## Screening crystals of space group Pm-3m for a chosen value of the effective hole mass

This section seeks, among 13 crystals of space group Pm-3m, one whose effective hole mass is 0.976 mₑ within 0.090 mₑ. Each candidate is calculated in turn with WC in FLEUR. Prior to the calculations reported here, each structure was relaxed with PBEsol.

Listed in the following table is the band gap of each candidate, as obtained in earlier calculations.

```
candidate  band gap (eV)
Ca3BiCl3             1.7
SnPb3F8              3.5
Cs4ClF3              5.1
Sr3PbTe4             1.3
Sr4TeS3              2.0
SrPb3Te4             0.8
Cs4H3F               2.0
Sn3PbF8              3.2
Na8SeS3              2.3
Cs3KF4               5.3
Na8Se3S              2.1
BaPb3Se4             0.4
Na3LiH4              3.4
```

For crystals of space group Pm-3m, earlier results indicate that a larger band gap usually comes with a larger effective hole mass. The search uses this as a guide.

1. Starting with Sr4TeS3, the calculation gives 0.409 mₑ.
2. Too low a result points to a larger band gap, and Sn3PbF8, at 3.2 eV, is calculated next, yielding 2.833 mₑ.
3. Linear estimation from the last two results gives a band gap of about 2.3 eV. Of the remaining crystals, Na8SeS3, at 2.3 eV, lies nearest, and it yields 0.890 mₑ.

With this result inside the tolerance, the search among crystals ends after three runs.